The electron affinity of films with (001) faces: a targeted search

The question is which of 8 films with (001) faces has an electron affinity of 1.99 eV, within 0.10 eV. We calculate the electron affinity for one candidate at a time, with vdW-DF-C09 in SIESTA 5.4.2. Structural relaxation was done beforehand, with PBE. Previous calculations provide the band gap of all candidates, and we summarise them in the table that follows.

| candidate | crystal structure | film | band gap (eV) |
|---|---|---|---|
| ZrTiO4(001) | P2_1 | 15.4 Å | 2.624 |
| NaLuO2(001) | I4_1/amd | 5.0 Å | 3.115 |
| TaNO(001) | P2_1/c | 5.2 Å | 1.707 |
| HfO2(001) | rutile | 14.6 Å | 3.512 |
| Mg3Si3S2O7(001) | – | 7 Å, S at the surface | 1.610 |
| Mg3Si3Se2O7(001) | – | 7 Å, Se at the surface | 0.958 |
| MgSiO3(001) | – | 7 Å, O at the surface | 3.205 |
| SiGeO4(001) | P2/c | 7.0 Å | 2.550 |

To guide the choice, we rely on a trend seen in earlier results for films with (001) faces: where the band gap is larger, the electron affinity is mostly smaller. The first candidate is Mg3Si3Se2O7(001). Its electron affinity comes out as 4.02 eV. Too high. The next candidate should have a larger band gap, so we take SiGeO4(001), whose band gap is 2.550 eV. Result: 4.62 eV. Contrary to the rule of thumb, SiGeO4(001) took us further from the target. The band gap evidently does not decide everything, and the search goes on. Since we are above the target, we move to a larger band gap. HfO2(001), at 3.512 eV, gives 1.93 eV. Hence this crystal is the one we set out to find, and the search ends.